# Co2NiSn2S2 (C2/m): setting the volume per atom by biaxial strain in the (001) plane

The task: find the biaxial strain in the (001) plane at which the volume per atom of Co2NiSn2S2 (C2/m) comes to 15.7 Å³, within 0.1 Å³. The runs use PBE in VASP. The choice of settings is fixed. Calculations can be done at -2.25, -1.5, -0.75 and 0 %, and at no other values.

Run one is at -0.75 %. It yields 16.0 Å³.

Here the result is too high. It is known that stretching a crystal usually gives it more volume. Following this, we try -2.25 %. It yields 15.7 Å³.

That is close enough to 15.7 Å³. The search stops after two runs.